The task for MoTe2 (P6_3/mmc) is to find the biaxial strain in the (0001) plane that brings its mean nearest-neighbour distance to 2.7249 Å, within 0.0009 Å, using rev-vdW-DF2 calculations in VASP. Only -3, -2, -1 and 0 % are available as settings for the runs.

A first run is made at 0 % and gives 2.7313 Å. Because stretching a crystal usually moves its atoms apart, a value that is too high means stepping toward −2 %. Result: 2.7193 Å. A straight line through the last two runs reaches the target near −1.1 %. The nearest available setting is −1 %, which gives 2.7251 Å. Close enough to 2.7249 Å. Done after three runs.

Below is the full list of runs, kept in the order in which they were done.

| strain (%) | mean nearest-neighbour distance (Å) |
|---|---|
| 0 | 2.7313 |
| −2 | 2.7193 |
| −1 | 2.7251 |